### Finding the pressure that gives AlIr (CsCl type) a target density

Calculations with PBEsol, done in Quantum ESPRESSO 7.5, are used to find the pressure at which the density of AlIr (CsCl type) comes to 13.83 g/cm³, within a tolerance of 0.04 g/cm³. For reference, the available settings are 0, 4, 8, 12 and 16 GPa, and no others.

Starting at 0 GPa, the calculation gives 13.62 g/cm³.

The value so far is too low. Since pressure raises the density, the next run moves to 4 GPa, which gives 13.84 g/cm³.

This falls within the tolerance, so the search is complete.

The exact target of 13.83 g/cm³ would lie at about 3.82 GPa, by interpolation between the runs.